The task was to find, among 13 crystals of space group Cm, one whose band gap was 4.3 eV within 0.2 eV. Candidates were calculated one at a time with revPBE in SIESTA. All structures had first been relaxed with PBEsol. For guidance, the mean atomic mass was already available for every candidate, as listed.

```
candidate,mean atomic mass (u)
Ta5Sb3As,149.4
AlGa2N3,34.7
ScGa4InN6,43.6
Sn2Sb2Se5,97.3
Y2SiGeO7,35.5
ScAl4InN6,29.3
Pt4Se3S5,98.1
Hf4Se3S5,92.6
YGa4InN6,47.2
Y3AlO6,39.0
AlB2N3,15.1
Ni2SbAs,78.5
Al2SiGeO7,24.2
```

For crystals of space group Cm, a higher mean atomic mass had mostly come with a smaller band gap in earlier results, so the search followed that trend.

1. We started with Ta5Sb3As, which gave 0.0 eV.
2. This was too low, so the next candidate had a lower mean atomic mass: YGa4InN6, at 47.2 u. It gave 1.4 eV.
3. To bring the value up, we picked AlB2N3, with a lower mean atomic mass of 15.1 u, and obtained 4.4 eV.

This was the crystal being looked for, and the search ended there.